Here we search 10 films that contain arsenic for one with an ionisation energy of 5.536 eV, accepting a deviation of 0.070 eV. The calculations, made one candidate at a time, use r2SCAN in VASP. These calculations start from crystal structures that had been relaxed with PBEsol.

Before we begin, it is helpful to see the band gap of each candidate. The values in the table come from earlier calculations.

| candidate | crystal structure | film | band gap (eV) |
|---|---|---|---|
| Ga2In3As2P3(11-20) | R3m | 4.1 Å | 1.97 |
| BaZn2As2(101) | I4/mmm | 11.7 Å | 0.70 |
| Ga3SbAs2(010) | Imm2 | 18.6 Å | 0.80 |
| MgGeAs2(110) | I-42d | 10.6 Å | 1.11 |
| Sr2Zn2SbAsF2(100) | – | 8 Å, Sb at the surface | 0.74 |
| InAs(110) | zinc blende | 12.9 Å | 0.91 |
| CaAlAs(11-20) | P3m1 | 9.9 Å | 0.38 |
| Al4SbAs2P(010) | Cm | 10.2 Å | 0.93 |
| ZnSnSbAs(110) | – | 9 Å, As at the surface | 0.45 |
| In2SbAs(010) | Cm | 13.4 Å | 0.87 |

Within films that contain arsenic, earlier results show that the ionisation energy is mostly higher when the band gap is larger. This observation guides the choice that follows. For the first run we choose InAs(110), and obtain 5.106 eV. This is too low, so we next choose a crystal with a larger band gap: MgGeAs2(110), whose band gap is 1.11 eV. It gives 5.437 eV. Since the value is too low, the next candidate should have a larger band gap. We take Ga2In3As2P3(11-20) (1.97 eV) and find 5.564 eV. Since the value lies within the tolerance, this is the crystal we set out to find. In total the search required three runs.